## Search for the biaxial strain in the (10-10) plane that gives HfSiGe4N8 (R3m) the wanted minimum direct gap

Calculations with r2SCAN (VASP 6.6.1) were used to establish which biaxial strain in the (10-10) plane brings the minimum direct gap of HfSiGe4N8 (R3m) to 2.206 eV, with a tolerance of 0.020 eV. Runs are restricted to -1.6, -0.8, 0, +0.8 and +1.6 %.

The search begins at 0 %, where the result is 2.349 eV. One value that is too high does not indicate how the setting should change, so +0.8 % is tried next and gives 2.217 eV. With this value inside the tolerance, the search is complete.